Find one of 11 crystals that contain calcium whose density is 5.7 g/cm³, within 0.2 g/cm³. You compute the candidates one after another using MACE-MPA-0 in MACE.

The mean atomic mass is known for all candidates and appears in the following table.

| candidate | structure | mean atomic mass (u) |
|---|---|---|
| CaNi2Ge2 | I4/mmm | 60.5 |
| Ca2ZnCl2O2 | I4/mmm | 35.5 |
| CaSn | Cmcm | 79.4 |
| CaMg3Se4 | Cm | 53.6 |
| CaPt2 | cubic Laves | 143.4 |
| CaMgAl4O8 | F-43m | 21.5 |
| CaAg4As2 | R-3m | 88.8 |
| BaCaTi2O6 | P-6m2 | 36.9 |
| CaFeF4 | I4/mcm | 28.7 |
| BaCaSn2O6 | Fm-3m | 51.1 |
| Ba2CaSn3O9 | Cmmm | 54.3 |

For crystals that contain calcium, previous calculations show that mean atomic mass and density mostly rise together. A higher mean atomic mass thus points to a higher density, and we choose accordingly. For CaFeF4, the first candidate, you obtain 3.6 g/cm³. The value is too low. Next is Ba2CaSn3O9, whose mean atomic mass of 54.3 u is higher, and the result is 6.3 g/cm³. The last two points suggest, on a straight line, a mean atomic mass of roughly 48.6 u. Among the remaining crystals BaCaSn2O6 is closest, at 51.1 u. Its result is 6.0 g/cm³. The value is too high. Next is BaCaTi2O6, whose mean atomic mass of 36.9 u is lower, and the result is 4.4 g/cm³. The search ends here without a match. The results so far and the rule that guides the search place the mean atomic mass of the wanted crystal between 36.9 u and 51.1 u, but none of the untried candidates lies in that range. The closest result is that of BaCaSn2O6, at 6.0 g/cm³.